**On the pressure required for a given lattice parameter a in WMo7N8 (Cm)**

The aim is to find the pressure at which WMo7N8 (Cm) has a lattice parameter a of 9.8919 Å, to within 0.0060 Å. Calculations were carried out with PBE in Quantum ESPRESSO 7.5. Only the following settings can be computed: 0, 3, 6 and 9 GPa.

At 0 GPa, the initial calculation yields 9.9678 Å. The result up to this point is too high. Given that pressure usually shortens the lattice parameters, the setting 6 GPa is taken next, and it gives 9.8939 Å. The result is within the tolerance, so no further runs are needed. The search required two runs in total.